Crystals that contain aluminium and their minimum direct gaps: finding the one we needed

Among 13 crystals that contain aluminium, we looked for a crystal whose minimum direct gap came to 2.251 eV, to within 0.090 eV, running rev-vdW-DF2 in VASP for one candidate at a time. Earlier calculations had already given us the formation energy of all the candidates. They are listed here.

| candidate | structure | formation energy (eV/atom) |
|---|---|---|
| InAlN2 | P3m1 | −0.49 |
| AlB3P2N2 | P-6m2 | −0.13 |
| AlBN2 | P-3m1 | −0.53 |
| AlHO2 | Cmc2_1 | −2.48 |
| GaAlN2 | Pmma | −0.61 |
| Al6Se5S | Cm | −0.78 |
| Al8Te2Se3S3 | Cm | −0.71 |
| GaAlN2 | P3m1 | −0.83 |
| AlB3PN3 | Imm2 | −0.84 |
| Al2In3P5 | I-4m2 | −0.36 |
| AlTlBr4 | C2/m | −1.21 |
| Al2B4As3N3 | Amm2 | −0.07 |
| Al3B5N8 | Imm2 | −0.91 |

Earlier work on crystals that contain aluminium had shown that a higher formation energy mostly meant a smaller minimum direct gap, so we chose accordingly.

The first candidate was AlB3P2N2, and its minimum direct gap came out as 0.669 eV. With the result below the target, we chose Al3B5N8, which had a lower formation energy at −0.91 eV/atom, and got 2.363 eV. Joining the last two results with a straight line, we put the target at a formation energy of roughly −0.86 eV/atom. We took AlB3PN3, the closest one left at −0.84 eV/atom, and got 2.166 eV. That matched 2.251 eV, which made this the crystal we had been after.